# Which of the films with (010) faces has the wanted ionisation energy

We search 10 films with (010) faces for an ionisation energy of 4.9 eV, with a tolerance of 0.1 eV. Candidates are calculated one by one using PBE+D3 in CP2K. The table below lists the band gap of each candidate from earlier calculations.

```
candidate      crystal structure             film  band gap (eV)
GeSnO4(010)                 Cmmm           10.0 Å           0.65
CaMgF4(010)                 Cmmm            3.6 Å           3.68
Hg3SeS2(010)                  Cm            6.3 Å           0.85
SiGeO4(010)                   Pc           10.2 Å           3.31
SrCO3(010)                  Pnma           10.3 Å           3.61
GaIn2Sb3(010)               Imm2           13.5 Å           0.26
ZnHg2Te3(010)               Imm2           20.6 Å           0.57
Ge2Sn(010)                  Imm2  6.4 Å, H-capped           0.75
In3Sb2As(010)               Imm2           13.8 Å           0.27
Li2AgBr3(010)               C2/m           12.0 Å           2.43
```

Earlier results for films with (010) faces suggest a rule. Those with a larger band gap mostly show a higher ionisation energy, and this steers the choice. For GeSnO4(010), the first candidate, the calculation gives 7.2 eV. The result exceeds the target. We pick a crystal with a smaller band gap, GaIn2Sb3(010) at 0.26 eV, and obtain 4.4 eV. A straight line through the last two results puts the target at a band gap of about 0.33 eV. Of those left, In3Sb2As(010) comes nearest (0.27 eV), and it gives 4.5 eV. The value is too low. ZnHg2Te3(010), with a larger band gap of 0.57 eV, comes next and gives 4.9 eV. This is the crystal the search was looking for.